# Adjusting strain along [100] under uniaxial stress to reach a chosen band gap in ScNbO4 (Cmmm)

This workflow looks for the strain along [100] under uniaxial stress that brings the band gap of ScNbO4 (Cmmm) to 2.11 eV, allowing a deviation of 0.01 eV, and answers the question with HLE16 calculations in VASP. Before these calculations, the crystal structures had been relaxed with a different method, PBEsol. Runs are possible only at the following settings: -1.6, -0.8, 0, +0.8 and +1.6 %.

At -0.8 %, the starting point, the result is 2.16 eV.

Because the result is too high and one run cannot tell which way to go, 0 % is tried as a second setting, giving 2.12 eV.

The run at 0 % gives 2.12 eV, which meets the target of 2.11 eV. In total, two runs were needed.